The task: find the pressure at which Si (P6_3/mmc) has a band gap of 0.85 eV, within 0.01 eV. We use G0W0@PBE in VASP for each run. The geometry of each crystal was relaxed earlier, using PBEsol. Pick from 0, 2, 4 and 8 GPa. Those are the only settings we can run.

First run: at 0 GPa, we get 0.90 eV.

The first run sat at one end of the settings, and the value was too high. There is nowhere to go but the other way. So the next run uses 2 GPa, which gives 0.86 eV.

That falls within the tolerance. We are done after two runs.